The target is a volume per atom of 12.079 Å³ for Ti2N (I4_1/amd). A deviation of up to 0.020 Å³ is acceptable. We change the biaxial strain in the (100) plane and calculate with r2SCAN in the unnamed code. Only the following settings can be chosen for a run: -3, -2, -1 and 0 %.

We begin at 0 %. The first run gives 12.576 Å³. The current value is too high. Here the physics helps, since stretching a crystal usually gives it more volume. The next setting is therefore -1 %. It gives 12.401 Å³. From the last two runs, a linear estimate gives about -2.8 %. The nearest available setting is -3 %. It yields 12.084 Å³. This is within the tolerance. So the search stops here.